Which strain along [001] under uniaxial stress brings the band gap of Mg2SiGeO6 (Cc) to 4.068 eV, within 0.007 eV? The answer is sought with r2SCAN in VASP 6.6.1. Calculations are available only at the following settings: -2.4, -1.2, 0, +1.2 and +2.4 %.

A first calculation at -2.4 % yields 4.167 eV. Starting at an extreme setting gave a value above the target. The remaining candidates therefore all lie on one side, and 0 % is tried next. The result is 4.102 eV. Drawing a straight line through the last two results puts the target near +1.3 %. At the nearest setting, +1.2 %, the result is 4.065 eV. Here the result meets the tolerance, and the search ends.